### Finding the pressure that gives TiB2 (P6/mmm) a target longitudinal speed of sound

We ask at which pressure the longitudinal speed of sound of TiB2 (P6/mmm) reaches 11.528 km/s, within 0.020 km/s, and answer with PET-OMAD-S calculations in UPET. Runs are available at 0, 2.5, 5 and 7.5 GPa and at no other setting.

The first run, at 2.5 GPa, gives 11.309 km/s. The result is too low. One point does not fix the direction, so we test 7.5 GPa, which yields 11.527 km/s. This is within the tolerance, so the search ends.